## Tuning the transverse strain of Si7GeSn4 (Cm) by strain along [010] under uniaxial stress

Which strain along [010] under uniaxial stress gives Si7GeSn4 (Cm) a transverse strain of 0.37 %, within 0.05 %? Runs with r2SCAN in VASP settle it. Runs are possible only at the following settings: -2, -1, +1 and +2 %.

At -1 % the result is 0.23 %.

So far the result is too low. Because a crystal that is stretched in one direction usually shrinks across it, the search moves to -2 %, which gives 0.48 %.

No setting meets the target. -2 % and -1 % are neighbours, and the target lies between their results, but neither is within the tolerance. The closest is -2 %, with 0.48 %. A straight line between the two results reaches 0.37 % at about -1.6 %.